## Finding a wanted effective hole mass among crystals that contain hafnium

Among 13 crystals that contain hafnium, I searched for one with an effective hole mass of 0.599 mₑ, within 0.020 mₑ. The calculations used r2SCAN+rVV10 in VASP 6.6.1, one candidate per run. The geometries come from an earlier relaxation with PBE+D3(BJ). That is not the method behind the values here.

Each candidate's band gap is known from earlier calculations, as follows:

| candidate | structure | band gap (eV) |
|---|---|---|
| Hf2SnS6 | C2/m | 0.956 |
| Zr2Hf2SnS10 | P-3m1 | 1.050 |
| ZrHfS4 | P2/m | 1.018 |
| ZrHf3Se2S6 | Pm | 0.860 |
| HfSnS4 | P-3m1 | 1.207 |
| Hf2Se3S | P3m1 | 0.604 |
| HfSn3S8 | Cm | 0.450 |
| ZrHf3Se8 | P-3m1 | 0.479 |
| HfSn4S10 | C2/m | 1.036 |
| Hf2BrN2Cl | R3m | 2.289 |
| ZrHf2S6 | C2/m | 1.054 |
| ZrHfS4 | P2_1/m | 1.006 |
| Hf3TeSe5 | R3 | 0.369 |

Earlier results for crystals that contain hafnium show that those with a larger band gap mostly have a larger effective hole mass. I used that to choose among the candidates.

The search began with Zr2Hf2SnS10. That gives 0.710 mₑ. The result is above the target. I moved to a crystal with a smaller band gap, ZrHf3Se2S6 with 0.860 eV. It comes out at 0.593 mₑ. That settles it, after two runs in total.